The share of Sb replaced by Bi required for a prescribed density in InSb (zinc blende)

Using VASP 6.6.1 at the PBEsol level, I search for the share of Sb replaced by Bi that brings the density of InSb (zinc blende) to 7.1 g/cm³, with a tolerance of 0.1 g/cm³. I could only run calculations at 0, 25, 50, 75 and 100 %, so the answer is restricted to these settings.

I start at 75 % and obtain 6.8 g/cm³. This is too low, and a single run does not show which direction to take, so I run a second calculation at 25 %. It gives 6.1 g/cm³. A straight line through the last two runs reaches the target at about 96 %. The nearest available setting is 100 %, which gives 7.1 g/cm³. This is close enough to 7.1 g/cm³ to meet the tolerance, and I stopped there.

The runs are summarized below in the order in which they were made.

\begin{tabular}{lr}
\hline
share replaced (\%) & density (g/cm³) \\
\hline
75 & 6.8 \\
25 & 6.1 \\
100 & 7.1 \\
\hline
\end{tabular}